We look for a minimum direct gap of 4.01 eV, within 0.20 eV, among 8 crystals that contain silicon. Each candidate is calculated separately. The method is r2SCAN, the unnamed program. Before these calculations, all structures had been relaxed with PBEsol.

We start from the mean atomic mass, which is known for all candidates:

```
candidate,structure,mean atomic mass (u)
Si3CO8,C2,19
Cd2SiSnO6,Fm-3m,47
Si3N4,P31c,20
ZrSiSn2O8,P3m1,40
HfSiC2,Cm,58
TiSi3Sn2O12,P2,31
HfSiSnO6,P2,47
Sc2AlGaSiO8,Cm,26
```

Earlier results hold a useful hint for crystals that contain silicon. Those with a higher mean atomic mass tend to have a smaller minimum direct gap. So the mean atomic mass guides the search.

We begin with Cd2SiSnO6 and obtain 0.85 eV. This is too low. So we pick a crystal with a lower mean atomic mass: Sc2AlGaSiO8, with 26 u. It gives 4.36 eV. The straight line through the last two results reaches the target at a mean atomic mass of about 28 u, and TiSi3Sn2O12 (31 u) is closest among those left. It gives 4.09 eV. This crystal meets the target of 4.01 eV. The search ends after three runs.